This entry seeks the pressure at which AlB3N4 (Amm2) has a minimum direct gap of 2.68 eV. A deviation of 0.01 eV is accepted. The runs use LDA in CP2K 2026.2. Before these calculations, all structures were relaxed with rVV10. Each run must use one of the settings 0, 0.5, 1, 1.5 and 2 GPa.

Starting at 1.5 GPa gives a value of 2.63 eV. The result is too low. A second point is needed to find the direction. At 2 GPa the value is 2.61 eV. The last change made matters worse. The setting 1 GPa lies on the other side. It yields 2.66 eV. Drawing a straight line through the last two results gives about 0.60 GPa. The closest setting available is 0.5 GPa. It yields 2.68 eV. The result matches the target of 2.68 eV within the tolerance. The search stops after four runs.

The runs are summarized below. The rows follow the sequence of calculations.

```
pressure (GPa)  minimum direct gap (eV)
1.5                                2.63
2                                  2.61
1                                  2.66
0.5                                2.68
```